Determination of the strain along [111] under uniaxial stress that sets the maximum zone-centre phonon frequency without LO shift of TaC (rock salt)

The task is to find the strain along [111] under uniaxial stress at which the maximum zone-centre phonon frequency without LO shift of TaC (rock salt) reaches 529.6 cm⁻¹, within 1.0 cm⁻¹. This is determined by calculations with r2SCAN in VASP 6.6.1. Only the settings -1.5, 0, +1.5 and +3 % can be run.

Run 1 at 0 % gives 534.1 cm⁻¹. As the value is too high and one run gives no direction, a second calculation is performed at +1.5 %, with the result 529.3 cm⁻¹. The result is within the tolerance, so no further runs are needed. Total: two runs. For exactly 529.6 cm⁻¹, interpolation between the runs gives a setting of about +1.41 %.